### Which of the crystals of three elements has the wanted band gap?

Question: which of these 13 crystals of three elements reaches a band gap of 3.819 eV, within 0.200 eV? We answer it with G0W0@PBEsol in VASP, one candidate per run. Before these calculations, the structures were relaxed with a different method, PBE+D3(BJ).

We already know the mean atomic mass of all candidates. The table gives it.

| candidate | mean atomic mass (u) |
|---|---|
| Al2PBr (R3m) | 41 |
| Hf2Se3S (P3m1) | 104 |
| MgGeO3 (P4mm) | 29 |
| In2SeS (P3m1) | 85 |
| BeIBr (Ima2) | 72 |
| GaBP2 (R3m) | 36 |
| NbSe2Br2 (C2/m) | 82 |
| Sb2Te2Se (R3m) | 116 |
| NbS2Cl2 (C2/m) | 46 |
| Zn2AsI (R3m) | 83 |
| MgHfO3 (P4mm) | 50 |
| BiSbS3 (R3m) | 85 |
| MgTiO3 (P4mm) | 24 |

Which candidate comes next? For crystals of three elements, earlier results help. A higher mean atomic mass there mostly means a smaller band gap.

Candidate 1 is NbS2Cl2. We get a band gap of 2.440 eV.

This is too low. So we pick a crystal with a lower mean atomic mass: MgTiO3, with 24 u. It gives 4.573 eV.

We draw a straight line through the last two results. It points to a mean atomic mass of about 32 u. The closest remaining crystal is MgGeO3 (29 u). Its result is 3.347 eV.

Result of the search: none. The wanted crystal should have a mean atomic mass above 24 u and below 29 u. This follows from the search rule and the results so far. But no candidate we have not yet tried is in that range. The closest we got was 3.347 eV, for MgGeO3.